Setting the volume per atom of Mg2SeS (P-4m2) by varying the biaxial strain in the (001) plane

The question is which biaxial strain in the (001) plane gives Mg2SeS (P-4m2) a volume per atom of 23.98 Å³, with a tolerance of 0.03 Å³. PBEsol calculations in VASP settle it. The choice is limited to -2, -1, 0, +1 and +2 %, since calculations are possible at these settings and at no others.

At 0 %, the first calculation gives 24.28 Å³. It is known that stretching a crystal usually gives it more volume. Because the current value is too high, the next run used −1 % and obtained 24.14 Å³.

A linear estimate puts the target at roughly −2.1 %, so the next run is at −2 %, the closest setting. It gives 23.97 Å³. Since the result is within the tolerance, the search ends.